For TaRuS4 (P2_1/c), the pressure is sought at which its lattice parameter b comes to 5.63 Å, within 0.01 Å, by means of r2SCAN calculations performed with VASP. Calculations are available only at 0, 5, 10 and 15 GPa, so the answer can be given only in terms of these settings.

A first calculation at 0 GPa gives a value of 5.82 Å. The value obtained so far is too high, and since pressure usually shortens the lattice parameters, the next run was placed at 10 GPa, which gave 5.68 Å.

A straight line through the last two runs reaches the target at about 13.6 GPa. The nearest available setting is 15 GPa, which gives 5.63 Å. Since this agrees with the target of 5.63 Å within the tolerance, no further runs are needed.